The search asks which of 12 crystals that contain tin has a longitudinal speed of sound of 3.4 km/s, within 0.1 km/s. The longitudinal speed of sound is calculated with MACE-MPA-0 in MACE 0.3.16, one candidate at a time.

For every candidate, the mean atomic mass is known in advance and is listed in the following table.

| candidate | mean atomic mass (u) |
|---|---|
| Ba2RuSnO6 (Fm-3m) | 59 |
| Ni2PdSn4 (P1) | 100 |
| Si6GeSn (P-42m) | 45 |
| BaSr2Ti2SnO9 (P3m1) | 45 |
| SiGe7Sn2C10 (C2) | 45 |
| GeSnPb3C3 (Pmm2) | 106 |
| LiSn2SbO6 (R3) | 46 |
| Ni6SiGeSn (P-6) | 64 |
| Ge2SnC3 (P3m1) | 50 |
| Cd2Cu2Ag2GeSnSe8 (C2) | 87 |
| Zr4Zn3SnO12 (Im-3) | 44 |
| Mn2ReSnC (P4/mmm) | 85 |

For crystals that contain tin, earlier results show that the mean atomic mass and the longitudinal speed of sound mostly move in opposite directions, with a higher mean atomic mass usually meaning a lower longitudinal speed of sound. This pattern guided which candidates were tried.

The search begins with Ni6SiGeSn, and the calculation gives 4.8 km/s. That result is too high, so the next candidate is a crystal with a higher mean atomic mass: Cd2Cu2Ag2GeSnSe8, whose mean atomic mass is 87 u. It gives 3.4 km/s. With this the search ended, since this crystal meets the target of 3.4 km/s, after two runs in total.